### A target formation energy and where to find it among crystals that contain tungsten

The task is to find, among 12 crystals that contain tungsten, one with a formation energy of −2.2215 eV/atom (within 0.0900 eV/atom). Candidates are calculated one by one using PBEsol in Quantum ESPRESSO 7.5.

We have the mean nearest-neighbour distance for all candidates from earlier calculations. They are listed here.

<table>
<tr><th>candidate</th><th>structure</th><th>mean nearest-neighbour distance (Å)</th></tr>
<tr><td>Ir7W</td><td>Fm-3m</td><td>2.7165</td></tr>
<tr><td>Sr2MgWO6</td><td>P4/mbm</td><td>2.0500</td></tr>
<tr><td>TiNbWSi6</td><td>P2</td><td>2.5281</td></tr>
<tr><td>Ti2W5</td><td>Fmmm</td><td>2.7125</td></tr>
<tr><td>TcW3</td><td>Pm-3n</td><td>2.5628</td></tr>
<tr><td>Ta3W3N4</td><td>P4mm</td><td>2.1691</td></tr>
<tr><td>WO3</td><td>P4/ncc</td><td>1.8236</td></tr>
<tr><td>CoW2Si3Ge3</td><td>I4mm</td><td>2.5082</td></tr>
<tr><td>TiWN2</td><td>P3m1</td><td>1.9331</td></tr>
<tr><td>TiW4</td><td>Fmmm</td><td>2.7213</td></tr>
<tr><td>Rb2WCl6</td><td>Fm-3m</td><td>2.6096</td></tr>
<tr><td>WN</td><td>P6_3/mmc</td><td>2.1603</td></tr>
</table>

For crystals that contain tungsten, the mean nearest-neighbour distance and the formation energy have mostly risen together in earlier results. So we pick candidates with that in mind. We start with WN and get −0.4063 eV/atom. The result is too high. We move to WO3, whose mean nearest-neighbour distance is smaller at 1.8236 Å, and get −2.2180 eV/atom. Found it after two runs. The search ends.